We calculate the volume per atom of Ge3SnO8 (Immm) with rigid-ion Morse in LAMMPS 22 Jul 2025 at several values of the strain along [010] under uniaxial stress until it equals 10.04 Å³ within 0.01 Å³. Runs are possible only at -0.8, 0, +0.8 and +1.6 %.

First, at +0.8 %, the result is 10.08 Å³. The current value is too high. As stretching a crystal usually gives it more volume, 0 % is the setting to try next. It gives 10.04 Å³. The result is close enough to 10.04 Å³, so the search is complete after two runs.